Among 10 crystals that contain carbon, the search looks for one with a bulk modulus of 199 GPa, within 5 GPa. Each candidate is calculated separately with PET-OMat-S in UPET.

For each candidate, the formation energy is already known from earlier calculations:

```
candidate	formation energy (eV/atom)
TaNbC2 (C2/m)	-0.5856
TiSiC2 (P-4m2)	-0.0447
HfTaNbC3 (Imm2)	-0.7495
Si8Sn3C (C222)	0.2298
Ti2InCN2 (Cm)	-0.6326
TaWSiC (Pmm2)	-0.0437
HfTaAl3C4 (P-6m2)	-0.4260
Ta4WMoC2N4 (Cm)	-0.8453
Ti2Fe4GeC (R-3m)	0.0296
LaLuB4C4 (P4/m)	-0.4570
```

Earlier results for crystals that contain carbon show that those with a higher formation energy mostly have a lower bulk modulus. The search uses this to choose the next candidate.

Calculation of TiSiC2 comes first and gives 173 GPa.

Since the value is below the target, a crystal with a lower formation energy is chosen next. This is HfTaAl3C4, at −0.4260 eV/atom, and it gives 199 GPa.

With this value inside the tolerance, the crystal is the one sought, and the workflow finishes after two runs.